Goal: a formation energy of -2.44 eV/atom, with a tolerance of 0.08 eV/atom. Candidates: 13 crystals of space group C2 that contain oxygen. Method: PBE in the unnamed code, one crystal per run. Below, the volume per atom of each candidate, taken from earlier calculations.

| candidate | volume per atom (Å³) |
|---|---|
| Ge3Se2O4 | 20.5 |
| MgSi2GeO7 | 10.6 |
| LaYNb2O8 | 13.5 |
| V2ZnCdO7 | 13.5 |
| Sn3Se2O4 | 25.8 |
| Ta5O12 | 17.0 |
| Ti3Se2O4 | 25.3 |
| CdSi2SnO7 | 12.3 |
| AlInHgSe2O2 | 23.8 |
| Si3Se2O4 | 18.2 |
| Sc4SeS2O3 | 16.5 |
| Mg2Zn3CdO6 | 12.9 |
| Zr2HfTiSi4O16 | 9.8 |

Among crystals of space group C2 that contain oxygen, those with a larger volume per atom mostly have a higher formation energy, according to earlier results. The choice follows that.

A first run on Mg2Zn3CdO6 returns a formation energy of -1.73 eV/atom.

Too high. A crystal with a smaller volume per atom comes next: Zr2HfTiSi4O16, at 9.8 Å³. It gives -2.95 eV/atom.

Joining the last two results by a straight line points to a volume per atom of roughly 11.1 Å³. MgSi2GeO7 lies nearest with 10.6 Å³ and yields -2.41 eV/atom.

Done in three runs: this crystal is the one that was looked for.